### Zr (hcp): choice of uniaxial strain along z for a target shortest interatomic distance

The target is a shortest interatomic distance of 3.199 Å for Zr (hcp), with a tolerance of 0.003 Å. The setting varied is uniaxial strain along z. Each run is an r2SCAN calculation in the unnamed code. The settings that can be computed are 0, +0.5, +1, +1.5, +2, +2.5 and +3 %.

The search starts at 0 %. The result there is 3.187 Å.

The value so far is too low. It is known that stretching a crystal usually moves its atoms apart. The next setting is therefore +1 %. It gives 3.208 Å.

The next setting comes from a straight line through the last two runs, which gives about +0.57 %. The nearest available choice is +0.5 %. The run there gives 3.198 Å.

That is within the allowed distance from 3.199 Å. The search is complete.